## Search among crystals of three elements for a given maximum zone-centre phonon frequency without LO shift

Goal: find one of 15 crystals of three elements with a maximum zone-centre phonon frequency without LO shift of 606.9 cm⁻¹, within 20.0 cm⁻¹. Candidates are calculated one by one with PET-OMAD-S in UPET.

Earlier calculations give the mean nearest-neighbour distance of every candidate. The values are listed below.

```
candidate         structure  mean nearest-neighbour distance (Å)
Pt6GeSb                I4mm                                2.721
PdPtTe2                 R3m                                2.622
TiSnS4                  I-4                                2.288
HfTi3N2                Amm2                                2.090
LiCuBr2              Pmn2_1                                2.439
CsBiO3     cubic perovskite                                2.338
Hf7NbSi8               Pmmm                                2.674
RbAu3Se2              P-3m1                                2.645
CuGe2As3                 Cc                                2.365
Si5Ge6Sn                 C2                                2.413
MgCuSn         half-Heusler                                2.663
TaW3O8                 P2/m                                1.975
SrAu2Si2             I4/mmm                                2.640
TiWN                 P4/nmm                                2.162
SrAl2C2               P-3m1                                2.232
```

Among crystals of three elements, a larger mean nearest-neighbour distance mostly goes with a lower maximum zone-centre phonon frequency without LO shift. Earlier results show this, and the search uses it.

The first candidate is TiSnS4. Its maximum zone-centre phonon frequency without LO shift comes out as 418.2 cm⁻¹.

Below the target, so we move to a smaller mean nearest-neighbour distance. TaW3O8 has 1.975 Å and gives 730.3 cm⁻¹.

Linear estimate: a mean nearest-neighbour distance of about 2.099 Å. Nearest remaining candidate: HfTi3N2 (2.090 Å). Result: 620.2 cm⁻¹.

The search is complete. This is the crystal it was looking for.